### Determination of the biaxial strain in the (110) plane at which Si3Ge (P-4m2) attains a specified mean nearest-neighbour distance

Calculations with Tersoff in LAMMPS are used to establish the biaxial strain in the (110) plane that gives Si3Ge (P-4m2) a mean nearest-neighbour distance of 2.3663 Å, to within 0.0020 Å. Calculations are available only at the settings 0, +1.2, +2.4 and +3.6 %.

At +3.6 %, a value of 2.3983 Å is obtained.
Because stretching a crystal usually moves its atoms apart, a value that is too high indicates on which side the search should continue. Accordingly, +1.2 % is tried next, and 2.3772 Å is obtained.
From a straight line through the two latest points, the target is expected at about 0.0 %. A run at 0 %, the nearest possible setting, gives 2.3670 Å.
The tolerance is met, and no further runs are needed. In all, three runs were made.